### Searching oxygen vacancies in crystals that contain oxygen for a chosen defect formation energy

We search 15 oxygen vacancies in crystals that contain oxygen for a defect formation energy of 4.35 eV, within 0.20 eV, calculating one candidate at a time with MACE-MPA-0+D3(BJ) in MACE.

The next table collects the maximum shift of a host atom for each candidate, as found in earlier calculations.

| candidate | crystal structure | defect | max. shift of a host atom (Å) |
|---|---|---|---|
| AlGaIn2O6 | P-6m2 | O vacancy (next to 3 Al), cell of 29 atoms | 0.2 |
| Sb2Te2O | C2/m | O vacancy, cell of 29 atoms | 0.6 |
| SiO2 | I-42d | O vacancy, cell of 23 atoms | 0.7 |
| ScInO3 | R32 | O vacancy (site 1 of 2), cell of 39 atoms | 0.3 |
| Al5HO8 | P6_3mc | O vacancy (site 3 of 4), cell of 27 atoms | 0.1 |
| Mg2SiO4 | Pbam | O vacancy (3-fold site), cell of 27 atoms | 0.1 |
| ZrHfO4 | Pc | O vacancy (site 1 of 4), cell of 23 atoms | 0.1 |
| TaAlPb2O6 | Pmm2 | O vacancy (site 2 of 5), cell of 39 atoms | 0.3 |
| Mg3ZnO4 | P4/mmm | O vacancy (site 3 of 3), +1.6% biaxial strain in the (001) plane, cell of 31 atoms | 0.3 |
| Al2O3 | C2/m | O vacancy (site 2 of 3), cell of 29 atoms | 0.3 |
| K3TaNb2O9 | P4mm | O vacancy (site 5 of 6), cell of 29 atoms | 0.1 |
| BaSr2Ti3O9 | P-3m1 | O vacancy (site 1 of 2), cell of 29 atoms | 0.2 |
| MgZn2O3 | P3m1 | O vacancy (next to 4 Zn), +0.75% biaxial strain in the (0001) plane, cell of 23 atoms | 0.4 |
| LiNbO2 | P6_3/mmc | O vacancy, cell of 31 atoms | 0.1 |
| NaBH8O7 | P-1 | O vacancy (site 5 of 7), cell of 33 atoms | 1.2 |

Among oxygen vacancies in crystals that contain oxygen, a larger maximum shift of a host atom mostly goes with a lower defect formation energy, according to earlier results. This guides our next pick. For the O vacancy in BaSr2Ti3O9, our first candidate, the defect formation energy is 5.29 eV. Since the value lies above the target, we move to a larger maximum shift of a host atom and take the O vacancy in MgZn2O3, at 0.4 Å. It yields 4.48 eV. With this crystal the search is complete after two runs, since it is the one we are looking for.